### Pressure required for a chosen mean nearest-neighbour distance in ScNbFe4 (P-6m2)

The aim is to find the pressure at which ScNbFe4 (P-6m2) has a mean nearest-neighbour distance of 2.5326 Å to within 0.0020 Å, using PBE in GPAW 26.7.0. Only 0, 2.5, 5 and 7.5 GPa can be used as settings for the runs.

Starting at 0 GPa, we obtain 2.5618 Å.

Pressure usually brings the atoms closer together, as is well established. With the value too high, the search moves to 2.5 GPa and obtains 2.5488 Å.

From the last two runs, a linear estimate gives roughly 5.6 GPa. The run at 5 GPa, the closest available, yields 2.5369 Å.

Right direction, not far enough: the run at 7.5 GPa yields 2.5257 Å.

2.5326 Å falls between the results for 5 GPa and 7.5 GPa, two adjacent settings, but neither result is within the tolerance, so no setting qualifies. The best is 5 GPa, with 2.5369 Å. A straight line between them meets the target at roughly 6.0 GPa.

The table below summarises each run in turn, in the order carried out.

```
pressure (GPa)  mean nearest-neighbour distance (Å)
0                                            2.5618
2.5                                          2.5488
5                                            2.5369
7.5                                          2.5257
```